# Selecting among films that contain sulfur by ionisation energy

The aim is to find, among 12 films that contain sulfur, one whose ionisation energy equals 5.7 eV within 0.1 eV. Candidates are calculated one at a time with r2SCAN, using VASP.

Earlier calculations provide the mean nearest-neighbour distance of each candidate, listed as follows.

| candidate | crystal structure | film | mean nearest-neighbour distance (Å) |
|---|---|---|---|
| Pb3Se2S(11-20) | P-3m1 | 4.3 Å | 2.77 |
| Mg2SeS(110) | P4/mmm | 13.3 Å | 2.61 |
| KCSN(010) | Pbcm | 16.4 Å | 1.72 |
| InCd2CuS4(100) | I-42m | 8.5 Å | 2.39 |
| CdPbSeS(11-20) | R3m | 4.0 Å | 2.59 |
| Pb4TeSeS2(100) | C2/m | 14.1 Å | 2.82 |
| SnS2(001) | Fd-3m | 7.9 Å | 2.52 |
| CsGaS2(001) | C2/c | 11.0 Å | 2.56 |
| KHgS(001) | C2/m | 14.2 Å | 2.84 |
| HgPbS2(11-20) | R3m | 4.1 Å | 2.44 |
| CdZnS2(11-20) | R3m | 7.9 Å | 2.34 |
| SrS(110) | rock salt | 12.7 Å | 2.93 |

For films that contain sulfur, earlier results indicate that the ionisation energy is mostly lower where the mean nearest-neighbour distance is larger. This trend guides the search.

SnS2(001) is calculated first and gives an ionisation energy of 6.2 eV. Since the result exceeds the target, the next candidate has a larger mean nearest-neighbour distance. This is Pb3Se2S(11-20) (2.77 Å), which gives 4.9 eV. Drawing a straight line through the last two points gives a mean nearest-neighbour distance of about 2.62 Å for the target. Mg2SeS(110), with 2.61 Å, is the nearest of those left and gives 5.7 eV. It is the crystal that was looked for, and the search ends here.